At which pressure does the minimum direct gap of GaAs (zinc blende) reach 0.59 eV, within 0.03 eV? We answer this with PBEsol calculations in Quantum ESPRESSO. The search is limited to 0, 1.5, 3 and 6 GPa. Runs at other settings are not possible.

A first calculation at 0 GPa returns 0.42 eV. After a first run at the end of the range that came out too low, only one direction is left. 1.5 GPa gives 0.57 eV. This is within the tolerance, so the search ends.